Finding a set band gap among crystals of two elements

Among 10 crystals of two elements, which one has a band gap of 1.575 eV, within 0.200 eV? G0W0@HSE06 calculations in VASP 6.6.1 are run for one candidate at a time. The crystal structures come from an earlier relaxation with HSE06.

Candidates and their known mean atomic mass:

```
candidate    structure  mean atomic mass (u)
Y2O3             P-3m1                    45
Ta2O5             C2/m                    63
GeO2          P4_12_12                    35
ZnTe            P6_422                    96
SiC               P3m1                    20
ZnS        zinc blende                    49
Bi2O3            P-3m1                    93
ZnS             P6_3mc                    49
Ga2O3             R-3c                    37
GeTe2         P4_12_12                   109
```

For crystals of two elements, earlier results indicate that the band gap is mostly smaller where the mean atomic mass is higher. The search uses this to decide which candidate to try.

Ta2O5 is calculated first. It gives 5.571 eV. Too high, so the search moves to a higher mean atomic mass. GeTe2 has 109 u and gives 1.303 eV. By a straight line through the two latest results, the target lies near a mean atomic mass of 106 u. ZnTe is closest among the rest, at 96 u, and gives 1.522 eV. This is the crystal searched for. The search ends.